### Selection by transverse speed of sound within a set of crystals of four elements

We look for a crystal among 12 crystals of four elements whose transverse speed of sound is 1.652 km/s, to within 0.100 km/s. Each candidate is calculated in turn, using PBEsol in VASP. Each candidate's mean atomic mass is already known. The table below shows these values.

| candidate | mean atomic mass (u) |
|---|---|
| KAlC2O6 (R-3) | 18.6 |
| YSc3InN5 (Imm2) | 40.9 |
| Y4TeSeO4 (Cmmm) | 62.6 |
| Ga4SbAs2P (P3m1) | 72.7 |
| Ba2HfSe2S2 (I4/mmm) | 96.5 |
| Na2AlCoO4 (C2/m) | 24.5 |
| Na3CaLuSe4 (P-43m) | 66.7 |
| InBAsN (P3m1) | 53.6 |
| Pt2GeCO2 (Pc) | 84.5 |
| HfSi2GeO8 (P-1) | 36.3 |
| AlIn3SbAs3 (P3m1) | 89.7 |
| MgCd2Te2Se (Cm) | 97.2 |

Earlier results indicate a rule for crystals of four elements. Those with a higher mean atomic mass mostly show a lower transverse speed of sound. The search relies on this rule.

The search begins with Y4TeSeO4, which gives a transverse speed of sound of 2.609 km/s. The target is lower than this result. A candidate with a higher mean atomic mass is therefore chosen. Pt2GeCO2, at 84.5 u, gives 2.032 km/s. This is too high. A crystal with a higher mean atomic mass is next: Ba2HfSe2S2, with 96.5 u. It gives 2.300 km/s. The result for Ba2HfSe2S2 runs against the rule. Clearly mean atomic mass is not the only factor. To bring the value down, the next candidate is MgCd2Te2Se, whose mean atomic mass is higher at 97.2 u. The result is 1.640 km/s. This crystal fulfils the target of 1.652 km/s. The search is complete.